### Looking through crystals of space group R3m for a given mean nearest-neighbour distance

Which of these 10 crystals of space group R3m has a mean nearest-neighbour distance of 2.433 Å, within 0.020 Å? I answered this with PET-OMat-S calculations in UPET 0.3.1, one candidate after another. The mean atomic mass is already known for every candidate and is listed below.

```
candidate    mean atomic mass (u)
Zn8TeSe7                     75.2
CrCdS2                       57.1
VGe2B                        51.8
HfSiC2                       57.6
Si5Ge3Sn2                    59.6
AlGaSbP                      62.4
GaIn2AuSb4                  122.9
Al2GaTlBAs5                  71.3
ScAl2B2N5                    19.1
GeS                          52.3
```

I rely on a trend seen in earlier results for crystals of space group R3m: those with a higher mean atomic mass mostly have a larger mean nearest-neighbour distance. The first candidate is GaIn2AuSb4, and its mean nearest-neighbour distance comes out as 2.742 Å. That is too high, so I take a crystal with a lower mean atomic mass: Zn8TeSe7, with 75.2 u. It gives 2.492 Å. Drawing a straight line through the two most recent results, the target corresponds to a mean atomic mass of roughly 63.9 u. Of the candidates left, AlGaSbP (62.4 u) is nearest, and its result is 2.470 Å. The last two results define a straight line that reaches the target at a mean atomic mass of about 40.9 u. Of the candidates not yet calculated, VGe2B (51.8 u) is closest, and its result is 2.291 Å. Going by a straight line through the last two results, the target lies near a mean atomic mass of 60.2 u. The closest remaining candidate is Si5Ge3Sn2, at 59.6 u, which gives 2.452 Å. I stop at Si5Ge3Sn2, which gives 2.452 Å, close enough to 2.433 Å. I needed five runs.